Finding the strain along [0001] under uniaxial stress that gives SnSe2 (CdI2 type) a desired density

Suppose we need the density of SnSe2 (CdI2 type) to be 6.075 g/cm³, within 0.005 g/cm³. Calculations with PBE+D3(BJ) in GPAW 26.7.0 tell us which strain along [0001] under uniaxial stress achieves this. Calculations are available only at the following settings: -2.25, -1.5, -0.75 and 0 %.

A first calculation at 0 % yields 6.012 g/cm³. The value so far is too low. Since stretching a crystal usually lowers its density, the next setting to try is -1.5 %, which gives 6.074 g/cm³. The result lies within the tolerance of the target value, so no further runs are needed.